## Screening crystals of two elements for a target minimum optical phonon frequency

The search covers 12 crystals of two elements and looks for a minimum optical phonon frequency of 85 cm⁻¹, allowing 5 cm⁻¹. Candidates are calculated singly with PET-OMAD-S, using UPET 0.3.1.

Each candidate's volume per atom has been calculated before, and the table below summarizes these results.

```
candidate,structure,volume per atom (Å³)
Li2Au5,C2/m,15.911
Pd5Mo,P-62m,14.510
CrB,I4_1/amd,8.130
PtRh3,P-6m2,13.879
Ta2Rh,I4/mcm,16.642
Zr3Hf,Cu3Au type,22.020
ZnAl7,P4/mmm,16.020
Zr6C5,C2/m,13.993
WP2,P6_3/mmc,16.192
NbSi2,Cmcm,14.634
NiS,R3m,13.188
NbRh3,Cu3Au type,14.197
```

For crystals of two elements, a larger volume per atom has mostly been found together with a lower minimum optical phonon frequency in earlier results. The search uses this to decide which candidate to calculate next.

The first calculation, for CrB, yields 185 cm⁻¹. This is too high, so the next candidate should have a larger volume per atom. The choice is NbSi2, whose volume per atom is 14.634 Å³, and it gives 120 cm⁻¹. Drawing a straight line through the two most recent results places the target near a volume per atom of 18.136 Å³. The nearest remaining crystal is Ta2Rh, at 16.642 Å³, which yields 83 cm⁻¹. This crystal satisfies the target within the tolerance, which ends the search after three runs.